Using CP2K with PBE, we search for the strain along [100] under uniaxial stress at which the volume per atom of Sc4InN5 (C2/m) equals 11.921 Å³ within 0.010 Å³. Calculations can only be run at the following settings: -2, -1, 0, +1 and +2 %.

At +2 %, the first calculation gives 11.992 Å³. The current value is too high, and stretching a crystal usually gives it more volume. This points towards 0 %, where the result is 11.841 Å³. A linear estimate from the last two runs puts the target at about +1.1 %. The nearest setting we can use is +1 %, giving 11.915 Å³. That is within the tolerance, so the search finishes after three runs.